# Strain along [100] under uniaxial stress and the volume per atom of Zn2SeS (P-4m2)

At which strain along [100] under uniaxial stress does the volume per atom of Zn2SeS (P-4m2) reach 21.896 Å³, within 0.008 Å³? Calculations with SevenNet-l3i5 in SevenNet answer this. The available settings are -1.5, -1, -0.5 and 0 %. No others can be used.

The first run, at 0 %, gives 21.914 Å³. A value that is too high calls for a change of setting. Since stretching a crystal usually gives it more volume, the change went toward -1 %. This gave 21.832 Å³. The target falls between the values at -1 % and 0 %. A run at -0.5 %, in between, gives 21.873 Å³. The search ends without a match. The settings -0.5 % and 0 % are neighbours, and the target of 21.896 Å³ lies between their results. Neither result is within the tolerance. The closest is 0 %, with 21.914 Å³. A straight line between the two results reaches the target at about -0.22 %.